Using PBEsol in VASP 6.6.1, we determine at which thickness of a film with (010) faces the density of states near the Fermi level of Ta3CN2 (Amm2) comes to 0.381 states/eV per atom, within 0.008 states/eV per atom. Calculations are available only at the following settings: 4.6, 9.2, 13.7 and 18.3 Å.

A first calculation at 4.6 Å yields 1.013 states/eV per atom. The search began at one boundary of the settings, where the value proved too high. Moving to the only side left, it tries 9.2 Å and finds 0.481 states/eV per atom. Going on in the same direction, the next calculation is at 13.7 Å. It gives 0.378 states/eV per atom. The value of 0.378 states/eV per atom at 13.7 Å meets the target of 0.381 states/eV per atom, so the search is complete after three runs.